## Solution: the biaxial strain in the (0001) plane needed for a given band gap of W2TeSe2S (P3m1)

At which biaxial strain in the (0001) plane does the band gap of W2TeSe2S (P3m1) reach 0.592 eV, within 0.020 eV? Calculations with HLE17 in VASP 6.6.1 answer this. The structures used here come from an earlier relaxation with HSE06+D3. Runs are possible at -0.8, 0, +0.8 and +1.6 % and at no other setting.

The search begins with a run at +1.6 %, which gives 0.353 eV.

Next comes 0 %, which gives 0.601 eV. It is chosen because the first run, made at the extreme setting, gave a value that was too low, so only settings on the opposite side are left to try.

This is within the tolerance of the target, so the search ends here.